At which biaxial strain in the (0001) plane does WMoS4 (P-6m2) reach a mean nearest-neighbour distance of 2.410 Å, within 0.001 Å? I worked this out with PBE+D3(BJ) calculations in the unnamed code. For the setting itself, the options are limited to 0, +0.5, +1 and +1.5 %.

The run at +0.5 % came first, with 2.407 Å. With the current value too low, and given that stretching a crystal usually moves its atoms apart, the sensible next step was +1 %. It produced 2.410 Å. Since that falls inside the tolerance, no further runs were needed. In total it took two runs.